### Exercise: tuning the formation energy of TaNb4N5 (Amm2) through the share of N replaced by C

Exercise: find the share of N replaced by C for which the formation energy of TaNb4N5 (Amm2) equals -0.631 eV/atom to within 0.050 eV/atom. We use PBE, as implemented in VASP. The calculations are limited to the settings 0, 40, 60, 80 and 100 %.

We begin at 100 %. The result is -0.208 eV/atom. The first setting lies at the end of the range. Its value is too high. So the search continues on the one side that is left, with 80 %. This gives -0.413 eV/atom.

A linear estimate from the last two runs gives about 59 %. The nearest setting we can use is 60 %. There the value is -0.620 eV/atom. That is close enough to -0.631 eV/atom. No further run is needed.